### Adjusting biaxial strain in the (100) plane to reach a chosen strain normal to the plane in FeSe2 (Pnnm)

I wanted to find the biaxial strain in the (100) plane at which the strain normal to the plane of FeSe2 (Pnnm) reaches 0.707 %, within 0.100 %, using PET-MAD-S 1.6 calculations in UPET. Only the settings -2.4, -1.2, +1.2 and +2.4 % are open to me for calculations.

Starting point: -2.4 %, result 1.424 %. At this point the result is too high. I know that a crystal that is stretched in a plane usually gets thinner across it, so the next setting to try is -1.2 %. It gave 0.689 %. The result lies within the tolerance of the target, so no further runs are needed. I estimate by interpolation that exactly 0.707 % is reached at about -1.23 %.